### Search among crystals with the spinel structure that contain oxygen for a target formation energy

We set out to find which of 11 crystals with the spinel structure that contain oxygen has a formation energy of −1.551 eV/atom, within 0.060 eV/atom, calculating the formation energy with SevenNet-l3i5 in SevenNet 0.13.0 for one candidate at a time.

The volume per atom of each candidate is known from earlier calculations and is listed in the table below.

```
candidate,volume per atom (Å³)
MgAl2O4,9.74
Zn2SiO4,10.08
Cd2SnO4,14.51
Mg2SnO4,11.65
Mg2SiO4,9.66
ZnRh2O4,11.56
Zn2SnO4,12.05
CdAl2O4,10.86
ZnIn2O4,13.28
Cd2SiO4,12.24
Zn2GeO4,10.80
```

Among crystals with the spinel structure that contain oxygen, a larger volume per atom has generally gone together with a higher formation energy in earlier results, so the search was steered accordingly.

The first candidate was MgAl2O4, whose formation energy came out as −2.983 eV/atom.

As that fell short of the target, ZnIn2O4 followed, a crystal with a larger volume per atom (13.28 Å³), and it gave −1.520 eV/atom.

That matches the target of −1.551 eV/atom, and the search was complete.